For ZnS (zinc blende), the share of Zn replaced by Mg is sought at which the mean nearest-neighbour distance comes to 2.476 Å (within 0.005 Å). Calculations with optB88-vdW in SIESTA were used for this. Calculations can be carried out at 0, 25, 50, 75 and 100 % only.

A first calculation was made at 25 %, giving 2.389 Å. Because the value lies below the target and the direction is unknown after one run, a run at 0 % followed. It gives 2.367 Å. The change was in the wrong direction, so the next run was made on the other side, at 50 %. This gives 2.409 Å.

The change was in the right direction but too small, so the next run was made further on, at 75 %. This gives 2.428 Å. The direction was correct but the step was too short. At 100 %, further along, 2.477 Å is obtained. The target of 2.476 Å is thus met within tolerance, and the search stops here. If the runs are interpolated, exactly 2.476 Å corresponds to about 99.5 %.